Which of 11 crystals that contain zirconium has a band gap of 3.10 eV within 0.20 eV? Candidates are calculated one after the other with r2SCAN in the unnamed code. Values of mean nearest-neighbour distance for each candidate, from earlier calculations, are listed below.

| candidate | mean nearest-neighbour distance (Å) |
|---|---|
| Ba2ZrGeO6 (Fm-3m) | 2.138 |
| ZrTiO4 (Pnc2) | 1.910 |
| ZrTiV2Co4Si4 (Pm) | 2.353 |
| ZrSn3Se8 (R-3m) | 2.718 |
| Zr3SnO8 (Immm) | 2.081 |
| SrSc2ZrO6 (R32) | 2.046 |
| Zr2TiC3 (P-3m1) | 2.282 |
| ZrTaN2 (P-6m2) | 2.224 |
| ZrTiO4 (Pmc2_1) | 1.897 |
| ZrW3N4 (Pm-3m) | 2.194 |
| ZrHf2SnO8 (Cm) | 2.055 |

Among crystals that contain zirconium, a larger mean nearest-neighbour distance has mostly been found together with a smaller band gap in earlier results. This trend is used to select candidates. ZrHf2SnO8 is calculated first and gives 4.51 eV. Above target. Next is ZrTaN2, with a larger mean nearest-neighbour distance (2.224 Å). Result: 0.00 eV. A straight line through the last two results puts the target at a mean nearest-neighbour distance of about 2.108 Å. Of the remaining candidates, Zr3SnO8 comes nearest (2.081 Å), and it gives 3.22 eV. This meets the target of 3.10 eV, so the search ends with this crystal after three runs.